Among 8 crystals of the Cu3Au type that contain copper, one with a density of 2.3 g/cm³, within 0.1 g/cm³, was sought. Candidates were calculated one after another with PBE, using GPAW 26.7.0.

The mean atomic mass was already known for each candidate and is listed below.

| candidate | mean atomic mass (u) |
|---|---|
| InCu3 | 76.36 |
| GaCu3 | 65.09 |
| Cu3Si | 54.68 |
| AlCu3 | 54.41 |
| Cu3Pt | 96.43 |
| Li3Cu | 21.09 |
| Co3Cu | 60.09 |
| Cu3Pd | 74.26 |

For crystals of the Cu3Au type that contain copper, earlier results indicated that the density was mostly higher where the mean atomic mass was higher. This rule guided the search. The calculation for AlCu3, the starting candidate, gave 7.1 g/cm³. Too high. The search moved to a lower mean atomic mass and chose Li3Cu, at 21.09 u, which gave 2.3 g/cm³. As this crystal met the target of 2.3 g/cm³, it was taken as the result of the search.